### Searching point defects in crystals that contain tellurium for a target change in volume per atom

The question is which of 11 point defects in crystals that contain tellurium has a change in volume per atom of 1.323 % within 0.200 %. To answer it, we calculate the change in volume per atom with LDA in Quantum ESPRESSO 7.5, taking the candidates one by one.

The following table summarises the distance to the site's neighbours for all candidates, as obtained in earlier calculations.

```
candidate,crystal structure,defect,mean distance to neighbours (Å)
SbTe,P-3m1,16.7% As,2.920
PtTe2,CdI2 type,16.7% Sb,2.664
MgCdTe2,P4/mmm,"In-doped, cell of 32 atoms",2.951
Cd6TeSe5,R3,"Hg-doped, cell of 24 atoms",2.669
Na6MnTe4,P6_3mc,12.5% Sb,2.555
CdHg2Te3,C222,"Zn-doped, cell of 24 atoms",2.629
Mo2TeSe2S,P3m1,"I-doped, +1.5% biaxial strain in the (0001) plane, cell of 24 atoms",2.751
Mo4Te5Se3,Pm,20% P,2.392
Hg6TeSe3S2,P3m1,"Br-doped, cell of 48 atoms",2.916
Sb2TeSe2,R3m,"25% I, −1% biaxial strain in the (0001) plane",3.100
Ga4Te3Se,P3m1,25% Cd,2.711
```

Within point defects in crystals that contain tellurium, earlier results show that a larger change in volume per atom is mostly found together with a larger distance to the site's neighbours, and we let this guide the choice.

1. For the first candidate, Na6MnTe4 with 12.5% Sb, the change in volume per atom comes to −1.385 %.
2. To raise the result, a candidate with a larger distance to the site's neighbours is selected: I-doped Mo2TeSe2S (2.751 Å), giving −0.113 %.
3. The straight line through the two most recent results reaches the target at a distance to the site's neighbours of about 2.972 Å. Choosing the nearest remaining crystal, In-doped MgCdTe2 with 2.951 Å, we find 0.472 %.
4. Since the value is too low, the search turns to a larger distance to the site's neighbours, choosing Sb2TeSe2 with 25% I (3.100 Å). It gives 1.306 %.

That falls within the tolerance, so the search ends here with this crystal after four runs.